Calculations with PBE in VASP 6.6.1 are used to find the thickness of a film with (001) faces that gives Na3AsS4 (P-42_1c) a band gap of 1.72 eV, with a tolerance of 0.03 eV. Runs are available at 7.2, 10.8, 14.4 and 18 Å and at no intermediate or further settings.

Starting at 18 Å, the calculated value is 1.67 eV. The first run used a setting at one end of the available range, and the result was too low. Only settings on one side are therefore left, and 10.8 Å was run next. It gave 1.84 eV. The results at 10.8 Å and 18 Å enclose the target. A run at 14.4 Å, which lies between these settings, gives 1.74 eV. The result is within the tolerance, which ends the search. In total, three runs were needed.